**Tuning the band gap of BiI (C2/m) through the biaxial strain in the (100) plane**

The aim is to find the biaxial strain in the (100) plane at which the band gap of BiI (C2/m) reaches 0.819 eV within 0.020 eV. Each run uses r2SCAN+D3(BJ) in VASP. Only the settings 0, +1.2, +2.4 and +3.6 % are available for calculation.

A first calculation at 0 % gives 0.974 eV. A value that is too high at the end of the range leaves only one direction open. This was the case for the first run. The next run used +2.4 %. The calculation gave 0.678 eV. Drawing a straight line through the last two runs gives about +1.3 %. At +1.2 %, the nearest available setting, the result is 0.816 eV. The target is met within the tolerance. The search ends with this run.